Question: at what share of Mo replaced by Ta is the lattice parameter a of MoS2 (single layer) equal to 3.2022 Å, within 0.0080 Å? Method: PBEsol calculations with the unnamed code. Keep in mind that runs can be done at 0, 25, 50, 75 and 100 % and nowhere in between.

A first run at 100 % gives 3.2970 Å. The first result, taken at an end of the range, was too high. That leaves settings on one side only, so we go on with 50 %, which yields 3.2338 Å. A straight line through the last two runs reaches the target at about 25 %. The nearest available setting is 25 %, which gives 3.1978 Å. That is close enough to 3.2022 Å, so we stop.